This part of the report searches for the biaxial strain in the (0001) plane that gives CoIr (R-3m) a volume per atom of 12.560 Å³, within 0.030 Å³, based on calculations with PET-OMat-S in UPET. Only the settings -2.4, -1.6, -0.8 and 0 % were available for the runs.

A first run was made at 0 % and gave 12.907 Å³. Physics gives a clear hint here: stretching a crystal usually gives it more volume. With the value too high, the next setting to try was −1.6 %, and it produced 12.556 Å³. This value is sufficiently close to the target, and so no further runs were needed. If one interpolates between the runs, the value of exactly 12.560 Å³ would lie at about −1.582 %.